The task is to find the biaxial strain in the (001) plane at which the density of HfO2 (Pnma) reaches 12.10 g/cm³, within 0.03 g/cm³. Each run is an MS-B86bl calculation in VASP. Runs are available only at the following settings: -2.4, -1.2, 0, +1.2 and +2.4 %.

A first calculation at 0 % gives 11.75 g/cm³.

-1.2 % is chosen next because the value is too low and stretching a crystal usually lowers its density. The calculation returns 11.91 g/cm³.

The last two runs define a straight line that meets the target at about -2.6 %. The nearest possible setting, -2.4 %, yields 12.09 g/cm³.

At -2.4 % the value is 12.09 g/cm³, which meets the target. The search ends after three runs.